There are 11 crystals that contain zinc to choose from. We want one whose minimum direct gap is 0.66 eV, to within 0.08 eV. The minimum direct gap is calculated for each candidate in turn, with CP2K at the PBE+D3(BJ) level. Structure relaxation was done separately, with PBEsol.

We list the mean atomic mass of each candidate, which is already known.

| candidate | mean atomic mass (u) |
|---|---|
| Zn2SeS (R3m) | 60.4 |
| Zn3Cd2HgTe6 (P3m1) | 115.6 |
| Mg2Zn2Te3S (Pm) | 74.3 |
| MgZn3CdSe5 (R3m) | 72.8 |
| ZnCd7Se8 (P3m1) | 92.8 |
| BaZnSO (Cmcm) | 62.7 |
| Mg2Zn3O5 (R3m) | 32.5 |
| LiZnN (half-Heusler) | 28.8 |
| Mg5Zn3O8 (R3m) | 27.9 |
| MgZn5O6 (C2) | 37.3 |
| Mg3ZnO4 (C2/m) | 25.3 |

In earlier results for crystals that contain zinc, candidates whose mean atomic mass is higher mostly have a minimum direct gap that is smaller. We rely on this when choosing.

First up is MgZn5O6, with a minimum direct gap of 1.08 eV. Above target. The next choice is Zn2SeS, with a higher mean atomic mass of 60.4 u. Its result is 1.52 eV. The result for Zn2SeS moved away from the target, against the rule of thumb. So the mean atomic mass is not all that matters. Since the value is too high, we look for a higher mean atomic mass. ZnCd7Se8 has 92.8 u. It gives 0.65 eV. This is the crystal the search was after. It took three runs to find it.